Which biaxial strain in the (001) plane gives ZnCd2Te3 (I-4m2) a volume per atom of 31.377 Å³, within 0.050 Å³, is the question here, and calculations with Stillinger-Weber in LAMMPS settle it. Runs are available at -3, -2, -1 and 0 % and at no other settings.

At 0 %, the first calculation yields 31.993 Å³.
The value so far is too high. Since stretching a crystal usually gives it more volume, the search moves to -1 %, which gives 31.686 Å³.
A straight line through the last two runs reaches the target at about -2.0 %. The nearest available setting is -2 %, and it gives 31.375 Å³.
With this result inside the tolerance, the search concludes.